We search 11 crystals of three elements for a minimum direct gap of 0.740 eV, within 0.070 eV, calculating one candidate at a time with SCAN in VASP. The structures used here had first been relaxed with r2SCAN+D3(BJ).

The table below gives the known mean atomic mass of every candidate.

```
candidate            mean atomic mass (u)
HgPbTe2 (R3m)                      165.75
TeH2O4 (P2_12_12_1)                 27.66
MoSeS (P6_3mc)                      68.99
W2Se3S (C2/m)                      106.11
Pt4Se5S3 (P3m1)                    105.95
MgSn5O6 (P4mm)                      59.49
Bi3SbTe6 (Pm)                      151.43
MgGeO3 (R-3)                        28.99
Sb2S2O (C2/m)                       64.73
W2MoS6 (Cm)                         72.89
ZnSnO3 (R3m)                        46.42
```

For crystals of three elements, previous calculations show a trend: as the mean atomic mass rises, the minimum direct gap mostly falls. A higher mean atomic mass therefore suggests a smaller minimum direct gap. Starting with MoSeS, we obtain a minimum direct gap of 1.613 eV. The result is above the target. We turn to Pt4Se5S3, whose mean atomic mass is higher at 105.95 u, and obtain 0.795 eV. That settles the search: this crystal is the one wanted.